Calculations with PBE in CP2K 2026.2 are used to determine the biaxial strain in the (001) plane at which the density of W (bcc) equals 19.416 g/cm³, within 0.070 g/cm³. The settings at which a calculation may be performed are restricted to -3, -1.5, 0, +1.5 and +3 %.

A starting value of 19.783 g/cm³ is obtained at -3 %. It is known that stretching a crystal usually lowers its density. With the current value too high, the setting is therefore moved to -1.5 %, and 19.424 g/cm³ is obtained. The result agrees with the target within the tolerance, so the search is stopped after two runs.